# Search for a target volume per atom among crystals of space group Cm that contain iodine

To identify which of 14 crystals of space group Cm that contain iodine has a volume per atom of 25.16 Å³ within 0.70 Å³, we compute the volume per atom of individual candidates sequentially with PBE+D3(BJ) in GPAW 26.7.0. The mean atomic mass of each candidate, already known, is listed below.

```
candidate	mean atomic mass (u)
Bi2I5Br	141.55
SrZrC2I2	76.11
TaMoAs2I2	113.42
As4P3I3	77.33
Bi2IBr	156.19
AsPI4N2	80.19
Tl2Pt4Bi3I3	183.06
Y2C2IBr	68.11
Bi2Sb2P3I3	113.51
AlCuI3Br	91.86
GaCuI3Br	98.98
Bi2I3Br3	129.80
LaYC2I2	84.27
InCuI3Br	106.50
```

Earlier results for crystals of space group Cm that contain iodine show that those with a higher mean atomic mass mostly also have a larger volume per atom. This tendency guides the choice of candidates.

The initial candidate, Tl2Pt4Bi3I3, returns a volume per atom of 27.66 Å³. With the result too high, Bi2IBr is selected for its lower mean atomic mass (156.19 u). Its calculated value is 37.06 Å³. For Bi2IBr, the value departed from the target against expectation, so the mean atomic mass alone does not determine the outcome. The search proceeds nonetheless. With the result too high, AlCuI3Br is selected for its lower mean atomic mass (91.86 u). Its calculated value is 29.39 Å³. The value lies above the target. The next candidate, Y2C2IBr, has a lower mean atomic mass of 68.11 u and gives 22.46 Å³. From a straight line through the last two results, a mean atomic mass of about 77.36 u is expected to meet the target. The remaining candidate nearest to this is As4P3I3, at 77.33 u, giving 25.41 Å³. Its result meets the target of 25.16 Å³, so this is the crystal that was looked for.